This brief searches 10 crystals of space group C2/c for a band gap of 5.755 eV within 0.100 eV. Candidates are calculated one by one with PBEsol in the unnamed plane-wave code.

Each candidate's mean atomic mass is known in advance:

| candidate | mean atomic mass (u) |
|---|---|
| TaAlO4 | 45 |
| Na2SnO3 | 35 |
| Co4B3 | 38 |
| Sc2GaN3 | 34 |
| AuSb4 | 137 |
| V2O5 | 26 |
| Al2SiO5 | 20 |
| AlCo2Cu | 52 |
| FeNi | 57 |
| Pd4B3 | 65 |

Among crystals of space group C2/c, a higher mean atomic mass has mostly gone with a smaller band gap in earlier results. The choice follows this.

Starting with Pd4B3, the calculated band gap is 0.000 eV.

That is too low. The next candidate has a lower mean atomic mass: Al2SiO5 (20 u), which gives 5.782 eV.

The search ends with this crystal, which meets the target after two runs.